**Finding the share of Se replaced by Te that gives InCuSeS (P1) the wanted formation energy**

At which share of Se replaced by Te does the formation energy of InCuSeS (P1) reach −0.5448 eV/atom, within 0.0050 eV/atom? We answer this with HSE06 calculations in the unnamed plane-wave code. Only 0, 25, 50, 75 and 100 % are available as settings for the runs.

Our first run uses 75 % and returns −0.4942 eV/atom. The value is too high. With only one run we cannot tell the direction, so a second run at 100 % follows and gives −0.4750 eV/atom. From the last two runs, a linear estimate gives about 9 %. The nearest setting we can use is 0 %, and it gives −0.5783 eV/atom. Fitting a straight line to the last two runs puts the target near 32 %. We take 25 %, the closest setting, which yields −0.5445 eV/atom. That is close enough to the target of −0.5448 eV/atom, and the search ends.